The objective was a minimum direct gap of 4.190 eV (tolerance 0.004 eV) for Si3N4 (I-43d), adjusted through the pressure. Runs were done in VASP with LDA. All calculations used structures previously relaxed at the PBEsol level. Only the settings 0, 2, 4, 6 and 8 GPa were available for runs.

The first run, at 0 GPa, gave 4.120 eV. Since the first run was already at the limit of the range and gave too low a value, the remaining settings all lay in one direction. 4 GPa was selected next. Result: 4.167 eV. The last two runs, joined by a straight line, indicated about 6.0 GPa. At 6 GPa, the closest available, the result was 4.188 eV. The tolerance was met, and the search ended here.